**Tuning the minimum direct gap of BaSrTi2O6 (P4/mmm) by pressure**

The aim is to find the pressure at which the minimum direct gap of BaSrTi2O6 (P4/mmm) reaches 2.118 eV, within 0.005 eV. This is determined from PBE calculations in Quantum ESPRESSO 7.5. The available settings are limited to 0, 3, 6 and 12 GPa.

At 0 GPa, the first calculation gives 2.045 eV. Starting from an extreme setting gave a value that is too low. That leaves settings on one side only, and the next run, with 3 GPa, gives 2.088 eV.

The last two runs define a straight line that meets the target at about 5.1 GPa. Running at the nearest available setting, 6 GPa, gives 2.120 eV. The result lies close enough to the target of 2.118 eV, so no further run is needed.

All runs are summarised below in order of execution.

| pressure (GPa) | minimum direct gap (eV) |
|---|---|
| 0 | 2.045 |
| 3 | 2.088 |
| 6 | 2.120 |